### Effect of share of K replaced by Na on the volume per atom of KH (rock salt)

Calculations with PBEsol, performed in VASP, are used to determine the share of K replaced by Na at which KH (rock salt) attains a volume per atom of 13.85 Å³, within 0.40 Å³. The setting can take only the values 0, 25, 50, 75 and 100 %, and no others are available for calculation.

A first calculation at 50 % gives a value of 18.27 Å³. With the value too high and the trend unknown, the next run is placed at 0 %, giving 22.00 Å³. The last step went the wrong way, so the next run is made on the other side, at 100 %. It gives 13.75 Å³. As this is within the tolerance of the target value, no further runs were made. The search required three runs. Interpolation between the runs places exactly 13.85 Å³ at about 98.9 %.